At which biaxial strain in the (001) plane does the band gap of HfNiGe (half-Heusler) reach 0.488 eV, within 0.006 eV? We answer this with LDA (VWN) calculations in FLEUR. Before these calculations, all structures were relaxed with PBEsol. Keep in mind that runs exist for -3.6, -2.4, -1.2 and 0 % only.

The first run, at 0 %, gives 0.614 eV. Our first run sat at the end of the range of settings, and its value came out too high. Only settings on one side remain, so we try -1.2 % next, which gives 0.576 eV. Fitting a straight line through the last two runs gives about -4.0 % for the target. The next run is therefore at -3.6 %, the nearest available setting, and gives 0.485 eV. This lies within the tolerance of the target, so no further runs are needed.